Among 15 crystals that contain germanium, which one has a minimum direct gap of 3.19 eV? The tolerance is 0.10 eV. Candidates are calculated one after another with vdW-DF-C09 in SIESTA. The crystal structures were relaxed beforehand with PBEsol. The following table gives the mean atomic mass of all candidates. These values were available before the search.

| candidate | mean atomic mass (u) |
|---|---|
| YTaGe2O6 (Fm-3m) | 51 |
| Si5GeN8 (I-4) | 23 |
| Si3Ge (P-3m1) | 39 |
| SiGe2SnO8 (P-1) | 35 |
| Si4GeSnN8 (P1) | 30 |
| SiGeO4 (P2_1) | 27 |
| Mg2GeSe2O2 (Cm) | 44 |
| Si14GeSn (P-42m) | 37 |
| ZnGeSn2O6 (R3) | 47 |
| Si6Ge7Sn (C2) | 57 |
| Si2Ge3 (R3m) | 55 |
| Mg2GeSnO6 (R3) | 34 |
| MgCdGe2O4 (R3m) | 43 |
| Si2GeN4 (P2_1/m) | 26 |
| Ru4Si3Ge (R3) | 70 |

Earlier results indicate a rule for crystals that contain germanium. Those with a higher mean atomic mass mostly show a smaller minimum direct gap. The search relies on this rule.

1. Candidate one is Si2GeN4. Its calculated minimum direct gap is 3.83 eV.
2. Too high, so we move to a higher mean atomic mass. The candidate is Mg2GeSnO6, at 34 u. The calculation yields 3.26 eV.

This matches the target of 3.19 eV within the tolerance. It is the crystal that was sought.